At what pressure does CdSn3S4 (P4mm) have a volume per atom of 20.535 Å³, within 0.200 Å³? rev-vdW-DF2 runs in VASP 6.6.1 are used to find out. At 0, 2, 4 and 6 GPa a run is possible, and at no other setting.

A first calculation at 0 GPa returns 24.774 Å³. The value so far is too high. Since pressure lowers the volume per atom, the next setting is 2 GPa. It gives 22.909 Å³.

Drawing a straight line through the last two results puts the target at about 4.5 GPa. The run at 4 GPa, the nearest setting, gives 21.096 Å³. The change helped but did not suffice. At 6 GPa, further along, the value is 20.446 Å³. Close enough to 20.535 Å³. The search stops after four runs.